Screening crystals of two elements by shear modulus

Target: a shear modulus of 19 GPa, within 1 GPa. Candidates: 11 crystals of two elements. Each is calculated with r2SCAN+D4 in the unnamed plane-wave code, one at a time. The table below lists the mean nearest-neighbour distance of each candidate from earlier calculations.

```
candidate    structure  mean nearest-neighbour distance (Å)
CdSe            P4/nmm                                 2.72
ZnSe            P4/nmm                                 2.50
InAs       zinc blende                                 2.64
LiH          rock salt                                 1.99
HgF2          fluorite                                 2.40
AgBr       zinc blende                                 2.69
MgS2              R-3m                                 2.25
CuBr       zinc blende                                 2.44
BAs        zinc blende                                 2.06
BaS2              C2/c                                 2.46
NaH          rock salt                                 2.39
```

For crystals of two elements, a larger mean nearest-neighbour distance mostly goes with a lower shear modulus. The choice of candidate follows this.

The search begins with ZnSe. The calculated shear modulus is 17 GPa. Too low. Next is CuBr, whose mean nearest-neighbour distance is smaller at 2.44 Å. The result is 11 GPa. This goes against the rule of thumb: CuBr moved the value away from the target. So the mean nearest-neighbour distance alone does not decide it. We continue. To bring the value up, a crystal with a smaller mean nearest-neighbour distance is chosen. This is HgF2 (2.40 Å), which gives 19 GPa. This crystal is the one that was looked for.